Finding the share of Nb replaced by V at which NbC (rock salt) has the wanted density

We want to find the share of Nb replaced by V at which the density of NbC (rock salt) comes to 6.4 g/cm³, to within 0.1 g/cm³, using PBE calculations in VASP. The setup allows runs at 0, 33.3, 66.7 and 100 % only, and nothing in between.

At 100 %, the starting point, the result is 5.8 g/cm³.

The first run already used the setting at the end of the range, and its value came out too low. Only settings on one side remain, so the next run used 66.7 %, which gave 6.5 g/cm³.

The value is within the tolerance, and we stopped the search at this point, after two runs in total.

If we interpolate between the runs, the setting for exactly 6.4 g/cm³ comes out near 71.5 %.